### Adjusting the biaxial strain in the (110) plane to set the volume per atom of Li3PS4 (I-42m)

For Li3PS4 (I-42m), the question is which biaxial strain in the (110) plane brings the volume per atom to 19.575 Å³, within 0.020 Å³. Runs with MACE-MPA-0 in MACE settle it. Only a discrete set of settings can be examined here, namely -0.75, 0, +0.75 and +1.5 %.

A first calculation at 0 % yields 19.733 Å³. The value so far is too high. Since stretching a crystal usually gives it more volume, the next setting lies on the side that corrects this, and it is -0.75 %. It gives 19.576 Å³. The target of 19.575 Å³ is thus met within the tolerance, and the search ends.